At which pressure does the density of AlIn3AsP3 (Amm2) reach 5.62 g/cm³, within 0.01 g/cm³? Calculations with PBE in VASP 6.6.1 answer this. Only the settings 0, 1, 2 and 3 GPa are available for the runs, so the answer has to be one of these.

At 1 GPa, the first calculation gives 5.49 g/cm³. The value so far is too low. Since pressure raises the density, the next setting to try is 2 GPa, which gives 5.56 g/cm³. A straight line through the last two runs reaches the target at about 2.9 GPa. The nearest available setting is 3 GPa, which gives 5.62 g/cm³. That result is close enough to 5.62 g/cm³, and the search stops after three runs.